**Locating a target work function among films that contain oxygen**

The search concerns 11 films that contain oxygen, of which one with a work function of 4.96 eV (within 0.10 eV) is wanted. Each work function is calculated separately with PBE in Quantum ESPRESSO 7.5.

Values of the mean nearest-neighbour distance, obtained in earlier calculations, are given for each candidate in the following table.

\begin{tabular}{lrrr}
\hline
candidate & crystal structure & film & mean nearest-neighbour distance (Å) \\
\hline
TiFe2O5(001) & Cmcm & 15.2 Å & 1.9053 \\
Bi2SeO2(100) & I4/mmm & 5.9 Å & 2.4168 \\
MgZn3O4(010) & Amm2 & 4.0 Å & 1.9255 \\
TaWO4(010) & Cmmm & 10.7 Å & 1.9854 \\
Sr4Sb2O(100) & I4/mmm & 12.5 Å & 2.8521 \\
TiRuO4(010) & Cmmm & 13.3 Å & 1.9218 \\
LiInO(110) & P4/mmm & 4.3 Å & 2.1266 \\
Ti2O(11-20) & CdI2 type & 7.4 Å & 2.0343 \\
VMnO4(100) & Cmmm & 12.7 Å & 1.8409 \\
LiNiO2(001) & I4\_1/amd & 6.3 Å & 1.9398 \\
HfTa2NbO8(010) & Imm2 & 7.0 Å & 1.9758 \\
\hline
\end{tabular}

Earlier results for films that contain oxygen indicate that a larger mean nearest-neighbour distance mostly comes with a smaller work function, and the candidates are chosen with this in mind.

A work function of 4.61 eV is obtained for the first candidate, TaWO4(010).

Too low a value is obtained, so the search moves to a smaller mean nearest-neighbour distance. For TiFe2O5(001), with 1.9053 Å, the result is 5.03 eV.

This crystal matches the target of 4.96 eV, and the search is stopped.